Biaxial strain in the (0001) plane required for a target band gap of AlGaIn2O6 (R3)

Target: a band gap of 2.31 eV for AlGaIn2O6 (R3), within 0.01 eV, set by biaxial strain in the (0001) plane. Runs use revPBE in Quantum ESPRESSO. The crystal structures were relaxed beforehand with PBE. The accessible settings are limited to -3, -2, -1 and 0 %.

The search begins at 0 %, giving 2.05 eV. The first run sat at one end of the settings and fell short of the target. Only one side is left to search, so −2 % comes next, with 2.24 eV.

The last two runs, joined by a straight line, reach the target at about −2.7 %. The run at −3 %, the nearest setting, yields 2.31 eV. The result is within the tolerance, so the search stops here, after three runs.

The table lists every run above in the order in which it was made.

| strain (%) | band gap (eV) |
|---|---|
| 0 | 2.05 |
| −2 | 2.24 |
| −3 | 2.31 |